Here we search among crystals. There are 12 crystals of three elements to choose from. We want a volume per atom of 10.2 Å³ (within 0.4 Å³). Each calculation uses VASP 6.6.1 with SOGGA and covers one candidate.

We already know the mean atomic mass for every candidate. Here it is:

| candidate | mean atomic mass (u) |
|---|---|
| WS2O (P4/mmm) | 66 |
| MgBi2O6 (Cmmm) | 60 |
| TaNbC2 (P-6) | 74 |
| In2AsP (P4/mmm) | 84 |
| Nb4CN2 (I-4m2) | 59 |
| MgTiO3 (R-3) | 24 |
| CdCoO2 (P4/nmm) | 51 |
| HfTa3C4 (Pmmm) | 96 |
| NbV5Ni2 (P-4m2) | 58 |
| Ru2WMo (P4/mmm) | 120 |
| TaZn2N3 (Cmc2_1) | 59 |
| HfSiO4 (I4_1md) | 45 |

We can use a trend seen in crystals of three elements. Those with a higher mean atomic mass mostly have a larger volume per atom.

First up: Nb4CN2. We get a volume per atom of 11.8 Å³. Since the value exceeds the target, the next candidate should have a lower mean atomic mass. This is HfSiO4, at 45 u, which yields 10.1 Å³. This crystal meets the target, 10.2 Å³, and we stop after two runs.